# Search for a target effective electron mass among crystals that contain magnesium

The aim was to find which of 9 crystals that contain magnesium has an effective electron mass of 0.134 mₑ, within 0.020 mₑ. Candidates were calculated one after another using LDA in Quantum ESPRESSO 7.5. The table below lists the band gap of each candidate, taken from earlier calculations.

```
candidate,band gap (eV)
Mg2SiGeO6 (R3),4.957
Mg2TiO4 (P4_122),3.522
MgSnO3 (R-3),2.885
Mg2CdHg2Se5 (I-4m2),0.311
MgZnSeS (P3m1),1.891
MgCdTe2 (R3m),1.246
MgGeN2 (R3m),0.398
Mg2CdHg2S5 (I-4m2),0.780
Mg2CdHg2Te5 (I-4m2),0.465
```

Earlier results for crystals that contain magnesium show that those with a larger band gap mostly have a larger effective electron mass. This trend guides the choice of candidates.

The first candidate was Mg2SiGeO6, with an effective electron mass of 0.430 mₑ. The value was too high. The next candidate, Mg2TiO4, has a smaller band gap of 3.522 eV, and it gave 3.865 mₑ. For Mg2TiO4, the result went in the wrong direction. The band gap alone therefore does not settle the outcome. With the result above the target, we turned to Mg2CdHg2Se5, whose band gap of 0.311 eV is smaller. It yielded 0.046 mₑ. A straight line through the last two results puts the target at a band gap of about 0.385 eV. Of the remaining candidates, MgGeN2 comes nearest, at 0.398 eV, and it gave 0.143 mₑ. It is therefore the crystal that was looked for. The search required four runs.